This search determines which of 11 crystals of three elements reaches an effective electron mass of 0.14 mₑ within 0.02 mₑ. The effective electron mass is obtained with LDA in Quantum ESPRESSO, for one candidate per run. Structural relaxation was performed separately, with PBE+D3(BJ).

Table: band gap of each candidate, taken from earlier calculations.

| candidate | band gap (eV) |
|---|---|
| B4PN3 (P-6m2) | 0.314 |
| Zr2SeS3 (P3m1) | 0.375 |
| AlGaO3 (R3m) | 1.871 |
| MoSeS (R3m) | 0.607 |
| ScAlO3 (R3m) | 2.648 |
| Al2PN (P-6m2) | 0.302 |
| Mo4Te3Se5 (P3m1) | 0.339 |
| ZnB2I8 (P-3m1) | 0.327 |
| Mg2AsI (R3m) | 0.634 |
| Sn3Se4S2 (R3) | 0.439 |
| Pd3P2S8 (P-3m1) | 1.361 |

Earlier results for crystals of three elements show that those with a larger band gap mostly have a larger effective electron mass. This guides the choice of candidates.

The first candidate is Sn3Se4S2. Its effective electron mass is 0.28 mₑ. The value is too high. Al2PN, with its smaller band gap of 0.302 eV, is calculated next and yields 0.13 mₑ. This is the crystal that was looked for. No further candidates are examined.